## Finding the biaxial strain in the (0001) plane at which MgSiN2 (P3m1) reaches a target minimum direct gap

To locate the biaxial strain in the (0001) plane at which MgSiN2 (P3m1) attains a minimum direct gap of 2.63 eV within 0.01 eV, we performed G0W0@PBE calculations in ABINIT at several settings. All calculations start from crystal structures that had been relaxed beforehand with PBE. Only the settings 0, +0.5, +1 and +1.5 % are admissible in the runs, which means that the search proceeds over these values alone.

We begin at 0 %, where the calculation yields 2.77 eV.

The extreme setting used in the first run produced a value that was too high, which leaves only one side of the range open. The run with +1 % follows and gives 2.64 eV.

That is close enough to the target, so the search stops at this point, having taken two runs.